The number of layers at which the minimum direct gap of MoSe2 (R3m) equals 1.355 eV within 0.010 eV is sought. Calculations are carried out with LDA in SIESTA. The available settings are limited to 1, 2, 3 and 4 layers, and no runs are possible at other values.

At 2 layers, a value of 1.514 eV is obtained in the first run.

With the value too high and the direction unknown, the next run is placed at 3 layers, where 1.435 eV is found.

The value moved toward the target without reaching it. The setting is therefore advanced further, to 4 layers, where 1.361 eV is obtained.

This result is accepted as within the tolerance, and the search is concluded.